In this exercise, the band gap of 8 crystals that contain germanium is calculated one candidate at a time, using PBEsol in GPAW 26.7.0 with local orbitals, until one comes within 0.2 eV of 1.4 eV. The geometries come from an earlier relaxation with PBE.

The table below lists the mean atomic mass of each candidate, which is already known.

```
candidate,structure,mean atomic mass (u)
Zr2GeO6,C222,39.01
TiGe2SnO6,R3m,40.78
MgCu2GeTe4,I-4,91.80
Ge2Te2SeS,C2/m,85.25
Au2GeP2,Cmcm,105.70
CaAl2Ge2,P-3m1,47.86
SiGe2SnO8,C2,35.00
Si5GeN8,Pm,23.22
```

Earlier results for crystals that contain germanium show that those with a higher mean atomic mass mostly have a smaller band gap, and we use this to guide the choice.

We start with CaAl2Ge2. Its band gap is calculated to be 0.0 eV.

The value lies below the target, and the next choice is therefore Si5GeN8, with a lower mean atomic mass of 23.22 u. Its result is 3.8 eV.

A straight line through the last two results puts the target at a mean atomic mass of about 38.78 u. Of the remaining candidates, Zr2GeO6 comes nearest (39.01 u), and it gives 4.4 eV.

This result for Zr2GeO6 goes against the rule of thumb, moving away from the target. The mean atomic mass is evidently not the only factor, so the search goes on. Since the value is too high, we try TiGe2SnO6, whose mean atomic mass is higher at 40.78 u. The result is 1.3 eV.

This is the crystal we were looking for, so the search stops here.